## Finding the thickness of a film with (010) faces that gives CrSb2 (Pnnm) the wanted surface energy

The aim here is to find the thickness of a film with (010) faces at which CrSb2 (Pnnm) has a surface energy of 0.779 J/m², within 0.002 J/m². The calculations use PBE in VASP. Runs exist for 3.4, 6.9, 10.3 and 13.8 Å and for no other settings.

Starting at 6.9 Å, we get 0.744 J/m². The target is higher than that, but one point isn't enough to know which way to go. A run at 13.8 Å gives 0.783 J/m².

With the target between the values at 6.9 Å and 13.8 Å, the next run goes to 10.3 Å and comes out at 0.779 J/m². This is close enough to the target of 0.779 J/m², and the search ends after three runs.